Task: find which of 12 crystals of space group P-3m1 has a volume per atom of 25.6 Å³, within 0.6 Å³. The volume per atom is calculated for one candidate at a time with PET-MAD-S 1.6+D3(BJ) in UPET 0.3.1. Candidates and their known mean atomic mass:

| candidate | mean atomic mass (u) |
|---|---|
| MgAl2H8 | 7.85 |
| Pt3SnS8 | 80.04 |
| SrMg2Bi2 | 110.84 |
| WTeSe | 130.14 |
| Ga2SeS | 62.62 |
| Sn3Se2S4 | 71.37 |
| WSeS | 98.29 |
| Ga2TeSe | 86.50 |
| ZrHfS4 | 66.33 |
| WMoSe2S2 | 83.64 |
| ScAl2N3 | 23.49 |
| ZrHfSe4 | 97.60 |

For crystals of space group P-3m1, the volume per atom is mostly larger where the mean atomic mass is higher, according to earlier results. The next candidate is chosen on this basis.

Run 1: WMoSe2S2, giving 19.2 Å³.

The result lies below the target, so the search moves to a higher mean atomic mass. SrMg2Bi2, at 110.84 u, gives 31.7 Å³.

Linear estimate: mean atomic mass of about 97.57 u. Nearest remaining candidate: ZrHfSe4 (97.60 u), giving 25.2 Å³.

This is the crystal being looked for. The search ends after three runs.